I looked for a crystal among 13 crystals that contain lutetium with a formation energy of −3.2531 eV/atom within 0.1000 eV/atom, calculating one candidate at a time with r2SCAN in the unnamed code. The mean nearest-neighbour distance for each candidate, from earlier calculations:

```
candidate  structure  mean nearest-neighbour distance (Å)
LuIn3C3     P6_3/mmc                                2.301
LuWO4           Cmmm                                1.990
Lu4SeS3        Pm-3m                                2.713
LuScB2O6         R-3                                1.538
Lu4Se3S        Pm-3m                                2.774
KLuTe2          R-3m                                3.165
LuPd2Sn      Heusler                                2.886
LuPO4       I4_1/amd                                1.660
Lu3NbO7         Cmcm                                2.063
LiLuRhSb       F-43m                                2.828
Lu2CuO4       I4/mmm                                2.071
Lu2ScAlO6       C2/m                                1.973
LuAlO3          R-3c                                1.944
```

The choice of candidates rests on earlier results for crystals that contain lutetium: those with a larger mean nearest-neighbour distance mostly have a higher formation energy.

For LuWO4, the first candidate, the result is −2.8205 eV/atom. Too high. I moved to a smaller mean nearest-neighbour distance with LuPO4 (1.660 Å), which gives −3.2659 eV/atom. This is the crystal I was looking for, so the search ends here.